**Search among crystals that contain lead for a given effective electron mass**

14 crystals that contain lead. Looking for an effective electron mass of 1.117 mₑ (within 0.030 mₑ). One calculation per candidate, r2SCAN in the unnamed plane-wave code. Minimum direct gap of the candidates, from earlier calculations:

```
candidate,structure,minimum direct gap (eV)
Ba2Ti3PbO9,P-3m1,2.457
CdPbSe2,R-3m,0.978
WPbO4,I4_1/amd,4.018
SiSn2PbO8,P2,1.514
Ag2PbO2,I4_1/amd,1.563
Hf2Pb3O7,I4/mmm,2.478
ZrPbBi2O6,Pmm2,1.532
TaAlPb2O6,Fm-3m,3.214
Tl2PbO3,Cmcm,0.437
ScTaPb2O6,Fm-3m,3.071
TiSnPb2O6,P4mm,2.744
Nb6PbO16,Amm2,2.734
ScPb2SbO6,P4/mmm,2.775
Ca3PbF8,Pm-3m,6.088
```

We pick using a trend seen before in crystals that contain lead. Those with a larger minimum direct gap mostly have a larger effective electron mass. The trend is not assumed beyond crystals that contain lead.

1. Started with TaAlPb2O6. Got 0.283 mₑ.
2. Under target, so larger minimum direct gap next. Candidate Ca3PbF8, minimum direct gap 6.088 eV. Result: 1.103 mₑ.

That matches the target of 1.117 mₑ. This is the crystal we looked for.